**Finding the biaxial strain in the (0001) plane that gives Cu7Mo6 (R-3m) a target density**

Here I determine, with MACE-MPA-0 calculations in MACE 0.3.16, the biaxial strain in the (0001) plane at which Cu7Mo6 (R-3m) has a density of 9.475 g/cm³ within 0.020 g/cm³. Only the settings 0, +1, +2 and +3 % can be calculated here.

I start at 0 %, which gives 9.682 g/cm³. Because stretching a crystal usually lowers its density and the current value is too high, the next setting to try is +1 %. It gives 9.575 g/cm³.

From a straight line through the last two points, the target should lie at about +1.9 %. The closest setting I can use is +2 %, and it gives 9.464 g/cm³. This result is within the tolerance, which ends the search after three runs.

The table below lists all runs described above, in the order I made them.

| strain (%) | density (g/cm³) |
|---|---|
| 0 | 9.682 |
| 1 | 9.575 |
| 2 | 9.464 |